# Searching crystals of three elements for a chosen transverse speed of sound

Using MACE-MPA-0+D3(BJ) in MACE, we calculate the transverse speed of sound of 10 crystals of three elements one at a time until one reaches 1.921 km/s, within 0.100 km/s. For each candidate, the table below lists the volume per atom obtained in earlier calculations.

```
candidate         structure  volume per atom (Å³)
KBiS2                  R-3m                 26.63
Al3GaSe6                 R3                 20.41
TaNb3N4                Pmm2                 10.76
In4AsP3                Amm2                 26.56
SrTiO3     cubic perovskite                 12.02
GaAlN2               Pmn2_1                 10.94
B6Sb5N                 P31m                 15.71
Zn3Cd5Se8                Cm                 26.42
CaZn3O4                Pmm2                 13.27
LiSbSe2                  Cm                 22.74
```

Earlier results for crystals of three elements show that those with a larger volume per atom mostly have a lower transverse speed of sound. This trend guides the choice among the candidates. For Al3GaSe6, the first candidate, the calculated transverse speed of sound is 2.437 km/s. Being above the target, this result leads us to Zn3Cd5Se8, which has a larger volume per atom of 26.42 Å³. The calculation returns 1.671 km/s. A straight line through the last two results puts the target at a volume per atom of about 24.46 Å³. Among the remaining candidates, LiSbSe2 comes nearest, at 22.74 Å³, and it gives 1.886 km/s. That crystal meets the target within the tolerance, so the search concludes here, having taken three runs.